## Setting the density of Zn6WTeN8 (Pm) through the choice of strain along [001] under uniaxial stress

For Zn6WTeN8 (Pm), which strain along [001] under uniaxial stress brings the density to 6.465 g/cm³, within 0.007 g/cm³? Each trial is a PBE calculation in CP2K. The available settings are -2.4, -1.2, 0, +1.2 and +2.4 %. There are no runs at any other setting.

First run, at 0 %: 6.535 g/cm³. Current value: too high. The physics says that stretching a crystal usually lowers its density, so the next setting is +1.2 %, and it yields 6.501 g/cm³. On a straight line through the last two results, the target sits at about +2.5 %. At +2.4 %, the nearest setting, we get 6.468 g/cm³. That is within the tolerance, so the search stops here.